The thickness of a film with (11-20) faces is varied for Zn4SeS3 (P3m1). The aim is a band gap of 2.87 eV, with a tolerance of 0.03 eV. GPAW 26.7.0 computes each run with r2SCAN. The available settings are 3.8, 5.7, 7.7 and 9.6 Å. No others can be used.

The first run is at 5.7 Å. It gives 3.15 eV.

The value is too high. With one run, the direction is unclear. We add a run at 9.6 Å, with result 2.88 eV. The target of 2.87 eV is met within the tolerance. The search stops here.